## Finding a crystal with a given minimum direct gap among crystals of two elements

Which of 13 crystals of two elements has a minimum direct gap of 2.79 eV, within 0.20 eV? We answer this one candidate at a time. Each calculation uses AM05 in SIESTA. The structures used here come from a relaxation with PBEsol.

We already know the mean atomic mass of every candidate. The table lists these values.

| candidate | mean atomic mass (u) |
|---|---|
| SiO2 (P6_222) | 20 |
| SiO2 (Pna2_1) | 20 |
| Al2O3 (R3m) | 20 |
| ZrS2 (P2_1/c) | 52 |
| AlSb (wurtzite) | 74 |
| AlAs (wurtzite) | 51 |
| SiGe (R3m) | 50 |
| GeS2 (I-42d) | 46 |
| SnS2 (I-42d) | 61 |
| HfO2 (P4_2/nmc) | 70 |
| HfO2 (Pca2_1) | 70 |
| SiS2 (I-42d) | 31 |
| SiSn (R3m) | 73 |

Among crystals of two elements, a higher mean atomic mass mostly goes with a smaller minimum direct gap. Earlier results show this. We use it to pick the next candidate. The search begins with SiO2 (Pna2_1). It gives 6.10 eV. The result lies above the target. So we move to a higher mean atomic mass. ZrS2, with 52 u, gives 0.84 eV. The last two results define a straight line. It reaches the target at a mean atomic mass of roughly 40 u. The nearest candidate left is GeS2, at 46 u, which gives 2.68 eV. This matches the target of 2.79 eV. The crystal sought is found after three runs.